We want the density of HfO2 (P2_1/c) to equal 9.93 g/cm³, within 0.01 g/cm³. The setting we vary is the strain along [100] under uniaxial stress. Each run is a SevenNet-l3i5 calculation in SevenNet. Keep in mind that only a few settings are available. They are -3, -1.5, 0, +1.5 and +3 %.

At +3 %, the first calculation yields 9.83 g/cm³.

The current value is too low. Here the physics helps, since stretching a crystal usually lowers its density. The next setting is therefore +1.5 %. It gives 9.90 g/cm³.

The last step went the right way. It did not go far enough. So we continue to −1.5 %, which gives 10.04 g/cm³.

Runs at −1.5 % and +1.5 % enclose the target. The next setting, 0 %, sits between them. It yields 9.97 g/cm³.

The search ends without a match. The target is 9.93 g/cm³. It lies between the results for 0 % and +1.5 %, which are neighbouring settings. Neither result is within the tolerance. +1.5 % comes closest, with 9.90 g/cm³. By linear interpolation, the target would be reached at about +0.9 %.